Screening surface energies of films that contain lithium

Which of 9 films that contain lithium has a surface energy of 0.99 J/m², within 0.04 J/m²? Candidates are calculated one at a time with SevenNet-0+D3(BJ) in SevenNet 0.13.0. From earlier runs, the mean nearest-neighbour distance of each candidate is as follows.

| candidate | crystal structure | film | mean nearest-neighbour distance (Å) |
|---|---|---|---|
| LiInF4(010) | Pbcn | 17.6 Å | 1.9858 |
| LiGeBO4(100) | I-4 | 4.5 Å | 1.5771 |
| LiAlO2(11-20) | R-3m | 9.8 Å | 1.8955 |
| LiBiO3(11-20) | R-3c | 10.8 Å | 1.9590 |
| LiTaO3(11-20) | R3c | 10.3 Å | 1.9046 |
| CsLiTeO4(100) | I-4 | 12.1 Å | 2.0059 |
| Li4WO4(101) | I4/m | 8.7 Å | 1.8942 |
| LiCl(110) | rock salt | 3.6 Å | 2.3119 |
| LiNbO3(10-11) | R-3 | 4.3 Å | 1.8838 |

Among films that contain lithium, a larger mean nearest-neighbour distance has mostly gone with a lower surface energy in earlier results, so the choice is made with that in mind.

The search starts with Li4WO4(101), whose surface energy comes out at 0.68 J/m².

The result lies below the target, so the search moves to a smaller mean nearest-neighbour distance. LiNbO3(10-11), at 1.8838 Å, gives 0.98 J/m².

That matches the target within tolerance, and the search ends with this crystal.